For YSc4N5 (C2/m), the share of N replaced by C is sought at which the distance to the site's neighbours comes to 2.3445 Å (within 0.0020 Å). Calculations with MACE-MPA-0 in MACE were used for this. Runs can only be performed at the following settings: 0, 4, 6.67 and 10 %.

Starting at 6.67 %, the result is 2.3503 Å. Because the value lies above the target and the direction is unknown after one run, a run at 10 % followed. It gives 2.3540 Å. A linear estimate from the last two runs puts the target at about 1.5 %. The closest setting available, 0 %, was used and gives 2.3162 Å. The target lies between the results at 0 % and 6.67 %, so 4 % is tried next. It gives 2.3455 Å. This falls within the tolerance, so the search is complete after four runs. An interpolation between the calculated points places exactly 2.3445 Å at roughly 3.86 %.